At which share of Sc replaced by In does the density of YSc2AlN4 (R3m) reach 5.017 g/cm³, within 0.100 g/cm³? Calculations with PET-MAD-S 1.6 in UPET are used to answer this question. Calculations are available only at the following settings: 0, 25, 50, 75 and 100 %.

A first calculation at 100 % yields 6.964 g/cm³.

With the extreme setting of the first run giving too high a result, every remaining candidate lay on a single side of it. Of these, 75 % was tried next, and the calculation returned 6.444 g/cm³.

The two latest results, joined by a straight line, suggest about 6 %. At 0 %, the closest available value, the calculation gives 4.800 g/cm³.

The target lies between the results at 0 % and 75 %, so the next run is at 50 %, between the two. It gives 5.896 g/cm³.

The results at 0 % and 50 % bracket the target. A run at 25 %, which lies between them, yields 5.345 g/cm³.

None of the available settings reproduces 5.017 g/cm³ within the tolerance. The two adjacent settings 0 % and 25 % give results on either side of it. The closest is 0 %, at 4.800 g/cm³, while a straight line drawn between the two results crosses the target at approximately 10 %.